The aim is to find the pressure at which PbS (rock salt) has a density of 7.30 g/cm³, within 0.05 g/cm³. Each run is a SevenNet-0 calculation in SevenNet 0.13.0. Only 0, 2, 4 and 8 GPa are possible as settings for the runs.

Starting at 2 GPa, the calculation gives 7.60 g/cm³. The current result is too high, and pressure raises the density. The search therefore continues with 0 GPa, which gives 7.32 g/cm³. This result is close enough to the target, so no further run is needed.